**Searching crystals that contain copper for a target Fermi velocity**

To find a crystal with a Fermi velocity of 4.390 ×10⁵ m/s within 0.300 ×10⁵ m/s among 12 crystals that contain copper, candidates are calculated one after another with PBEsol in GPAW.

Earlier calculations provide the mean nearest-neighbour distance of all candidates, as summarized below.

```
candidate          mean nearest-neighbour distance (Å)
Co3Cu (I4/mmm)                                   2.475
AlCuAg2 (P4/mmm)                                 2.733
AlCoNiCu (P4mm)                                  2.440
Cu2AuSn (Heusler)                                2.719
CuRu (WC type)                                   2.608
CoCu2Pt (P4mm)                                   2.514
NiCuRu (Imm2)                                    2.523
NiCu2Pt (C2/m)                                   2.526
In2CuAg (P3m1)                                   2.727
AlCoCu (I4mm)                                    2.435
CoNiCu (Imm2)                                    2.455
AlCuAgPt (F-43m)                                 2.659
```

Among crystals that contain copper, a larger mean nearest-neighbour distance mostly goes with a higher Fermi velocity, according to earlier results. The search uses this trend to pick the next candidate.

1. For In2CuAg, the first candidate, the result is 9.166 ×10⁵ m/s.
2. With the result above the target, the search moves to a smaller mean nearest-neighbour distance and takes NiCu2Pt (2.526 Å), which gives 4.546 ×10⁵ m/s.

This is the crystal sought, and the search ends.